## Search over biaxial strain in the (110) plane for a set in-plane stress of Sr3Ru2O7 (I4/mmm)

The question is which biaxial strain in the (110) plane brings the in-plane stress of Sr3Ru2O7 (I4/mmm) to −6.18 GPa, within 0.50 GPa. Calculations with r2SCAN in the unnamed code answer it. Runs are possible only at -2, -1, +1 and +2 %.

Starting at +1 % yields 2.58 GPa. So far the result is too high. Since more stretching needs more tensile stress, the next setting is −2 %. It gave −6.00 GPa. This is within the tolerance. The search ends.